The task is to find, among 11 crystals with the half-Heusler structure that contain tin, one with a Debye temperature of 367 K (within 6 K). Candidates are calculated one by one using PBEsol in VASP. Here is the volume per atom of each candidate, from earlier calculations.

| candidate | volume per atom (Å³) |
|---|---|
| LiMgSn | 21.3 |
| TiPtSn | 19.4 |
| TiNiSn | 16.8 |
| CePdSn | 24.2 |
| TaCoSn | 17.0 |
| ZrPdSn | 20.9 |
| InAuSn | 24.0 |
| MgAgSn | 22.3 |
| InPtSn | 21.9 |
| ScCuSn | 19.4 |
| TiPdSn | 19.2 |

In earlier results for crystals with the half-Heusler structure that contain tin, the Debye temperature was mostly lower where the volume per atom was larger. This helps decide which candidate to try.

First up is InPtSn, with a Debye temperature of 210 K. That is below the target. A crystal with a smaller volume per atom should help, so TiNiSn (16.8 Å³) is next, giving 409 K. Since the result is too high, we turn to TiPdSn, which has a larger volume per atom (19.2 Å³). It gives 323 K. Since the result is too low, we turn to TaCoSn, which has a smaller volume per atom (17.0 Å³). It gives 364 K. That fits the target of 367 K. The crystal is found after four runs.